Looking through crystals of space group Imm2 that contain sulfur for the right Young's modulus

The task is to find which of 8 crystals of space group Imm2 that contain sulfur has a Young's modulus of 53 GPa, within 1 GPa. We shall calculate the Young's modulus with PBE in the unnamed plane-wave code, taking one candidate after another. Earlier calculations give the formation energy for every candidate, as shown here.

\begin{tabular}{lr}
\hline
candidate & formation energy (eV/atom) \\
\hline
Zn5TeSe3S & -0.6582 \\
ZnHg2TeS2 & -0.3048 \\
PtSnSe2S2 & -0.3795 \\
Li4Ag4SO3 & -0.9024 \\
ZnHg2S3 & -0.3605 \\
HfPtSe2S2 & -0.8279 \\
ScInTeS2 & -0.9322 \\
ZnCd4S5 & -0.6825 \\
\hline
\end{tabular}

Among crystals of space group Imm2 that contain sulfur, a higher formation energy has mostly gone with a higher Young's modulus in earlier results, and this helps us decide what to try next.

1. First, HfPtSe2S2: the calculation gives 49 GPa.
2. The result is below the target, so the next candidate should have a higher formation energy. We choose ZnCd4S5, with -0.6825 eV/atom, and get 53 GPa.

This is close enough, so this crystal is our answer after two runs.